Which of 14 crystals that contain silver has a density of 7.696 g/cm³, within 0.400 g/cm³? We calculate the density one candidate at a time with r2SCAN+rVV10 in the unnamed code.

For all candidates, the mean atomic mass is known in advance:

```
candidate	structure	mean atomic mass (u)
TmInAg2	Heusler	125
AgAu3	Cu3Au type	175
ZrAg	P4/nmm	100
AgCNO	Cm	37
CuAg3	I4/mmm	97
Ni4AgSn2Sb	I4/mmm	88
InAg3	I4/mmm	110
AgO2	Cmcm	47
AlNi2AgTe4	I-42m	95
AgC6	P6/mmm	26
Ag2Au	Cmcm	138
Ag2ReCl6	R-3	68
In2Ag3BiO6	C2/m	72
CuAgAuSn	Pmmm	122
```

In crystals that contain silver, a higher density mostly goes with a higher mean atomic mass, according to earlier results. This guides the search.

We start with AgO2, which gives 6.739 g/cm³. Since the result is too low, the next candidate has a higher mean atomic mass: Ag2ReCl6, at 68 u, giving 5.029 g/cm³. For Ag2ReCl6, the value moved away from the target. The mean atomic mass does not explain everything, so we keep searching. Since the result is too low, the next candidate has a higher mean atomic mass: CuAg3, at 97 u, giving 10.303 g/cm³. Fitting a straight line to the last two results points to about 83 u in mean atomic mass. Among those left, Ni4AgSn2Sb is nearest with 88 u. Its result is 8.620 g/cm³. A line through the last two points suggests a mean atomic mass of roughly 83 u. Among those left, In2Ag3BiO6 is closest at 72 u and gives 7.592 g/cm³. This crystal is the one we were looking for.